# The defect formation energy of indium vacancies compared with a target value

Which of 11 indium vacancies has a defect formation energy of 1.79 eV, within 0.20 eV? The defect formation energy is calculated with PET-OMat-S in UPET 0.3.1, one candidate at a time.

The table below lists the outward shift of the neighbours of each candidate, taken from earlier calculations.

| candidate | crystal structure | defect | mean outward shift of neighbours (Å) |
|---|---|---|---|
| Y3ScAl4In4N12 | P3m1 | In vacancy (site 1 of 2), cell of 23 atoms | 0.110 |
| Al4In2PN5 | P3m1 | In vacancy (4-fold site), cell of 35 atoms | 0.185 |
| ZnIn2S4 | – | In vacancy (4-fold site), sheet, cell of 27 atoms | −0.168 |
| GaIn3O6 | R3 | In vacancy (site 1 of 3), cell of 39 atoms | 0.173 |
| Sc2AlInN4 | Pmm2 | In vacancy, cell of 31 atoms | 0.044 |
| In4AsP3 | R3m | In vacancy (site 3 of 4), +1% biaxial strain in the (0001) plane, cell of 31 atoms | −0.175 |
| AlIn2Sb2P | P3m1 | In vacancy (next to 1 P and 3 Sb), cell of 23 atoms | −0.418 |
| GaIn4Sb5 | I-4 | In vacancy, cell of 29 atoms | −0.422 |
| AlGaIn3Sb5 | R3m | In vacancy (site 1 of 3), cell of 39 atoms | −0.411 |
| AlGa3In4N8 | Cm | In vacancy (site 1 of 4), cell of 31 atoms | 0.132 |
| Sc2InN3 | C2/m | In vacancy, cell of 35 atoms | 0.102 |

To choose among the candidates, we use what earlier results for indium vacancies show: a larger outward shift of the neighbours mostly comes with a higher defect formation energy.

The first candidate is the In vacancy in In4AsP3, with a defect formation energy of 3.58 eV.

That is too high, so the next candidate has a smaller outward shift of the neighbours: the In vacancy in AlGaIn3Sb5, with −0.411 Å. It gives 1.85 eV.

This crystal meets the target of 1.79 eV, and the search stops after two runs.